For In5Au6Bi (R32), we are looking for the strain along [1-100] under uniaxial stress that gives a density of 12.072 g/cm³ within 0.005 g/cm³. Each run is a PBEsol calculation in the unnamed plane-wave code. For now, the set of settings we can run is limited to 0, +1.5, +3 and +4.5 %.

We started at 0 % and got 12.126 g/cm³. Our current value is too high, and stretching a crystal usually lowers its density. That tells us which side to search, so the next setting was +3 %, giving 12.069 g/cm³. This is close enough to the target of 12.072 g/cm³, and we stop after two runs. Between the runs, the value would hit exactly 12.072 g/cm³ at roughly +2.84 %, going by interpolation.